Crystals of space group Pa-3 screened for bulk modulus

I used MACE-MPA-0 in MACE 0.3.16 to find which of 10 crystals of space group Pa-3 reaches a bulk modulus of 237.1 GPa. The tolerance was 8.0 GPa, and each run covered one candidate.

From earlier calculations we have the mean nearest-neighbour distance for each candidate:

| candidate | mean nearest-neighbour distance (Å) |
|---|---|
| TaO2 | 2.0824 |
| PtAs2 | 2.4708 |
| AlP | 2.3281 |
| PdTe2 | 2.7708 |
| RuO2 | 2.0194 |
| MoP2 | 2.3091 |
| PtSb2 | 2.7161 |
| PtP2 | 2.2688 |
| NbO2 | 2.0950 |
| HfO2 | 2.1109 |

I went by a trend seen in earlier results for crystals of space group Pa-3. Those with a larger mean nearest-neighbour distance mostly have a lower bulk modulus. I started with AlP, which gives 83.1 GPa. The result is below the target. I moved to a crystal with a smaller mean nearest-neighbour distance, RuO2 with 2.0194 Å. It comes out at 284.8 GPa. The linear estimate from the last two results points to a mean nearest-neighbour distance near 2.0924 Å. The closest remaining candidate is NbO2, with 2.0950 Å. Its result is 250.4 GPa. A straight line through the last two points suggests a mean nearest-neighbour distance of about 2.1242 Å. So I took HfO2, at 2.1109 Å, the closest remaining match. That gives 237.6 GPa. This is the one. The search among the crystals stops here.